We searched 12 crystals that contain lutetium for one with a maximum zone-centre phonon frequency without LO shift of 786.1 cm⁻¹ (within 20.0 cm⁻¹). Candidates were calculated one after another with PBEsol in GPAW.

The table below lists the bulk modulus of each candidate, taken from earlier calculations.

```
candidate,structure,bulk modulus (GPa)
Lu2Si2O7,Fd-3m,245.09
LuScF6,P2/m,98.53
LaLuO3,P3m1,135.06
LaLuF6,P2/m,76.55
LuTe,rock salt,73.91
LuYO3,P3m1,157.18
CsLuF4,R-3m,56.13
KLuF4,R-3m,57.78
Lu3TlC,Pm-3m,95.03
LuAu,CsCl type,107.97
La2LuScO6,P-6m2,143.91
LaLuO3,P6_3/mmc,140.10
```

Earlier results had shown that, for crystals that contain lutetium, the bulk modulus and maximum zone-centre phonon frequency without LO shift mostly rise together, a higher bulk modulus going with a higher maximum zone-centre phonon frequency without LO shift. This informed the choice. First calculated was LuScF6, with a maximum zone-centre phonon frequency without LO shift of 513.4 cm⁻¹. This was too low, so a crystal with a higher bulk modulus came next: LuYO3, whose bulk modulus is 157.18 GPa. It gave 521.0 cm⁻¹. The value was below the target. We moved to a higher bulk modulus and took Lu2Si2O7 (245.09 GPa), which gave 791.5 cm⁻¹. So this was the crystal in question, found after three runs.